The question is at which strain along [001] under uniaxial stress the volume per atom of Ba2ZrTiO6 (Fm-3m) reaches 13.820 Å³, within 0.008 Å³. I answer it with rigid-ion Morse calculations in LAMMPS 22 Jul 2025. The set of settings I can compute is fixed to 0, +1, +2 and +3 %, and no other setting can be checked.

I begin with a run at 0 % and obtain 13.709 Å³. The result so far is too low. Since stretching a crystal usually gives it more volume, I move to +1 %, which gives 13.761 Å³. Drawing a straight line through the last two runs puts the target at roughly +2.1 %. I take +2 %, the nearest available, and get 13.815 Å³. With this the target is met, and I close the search after three runs.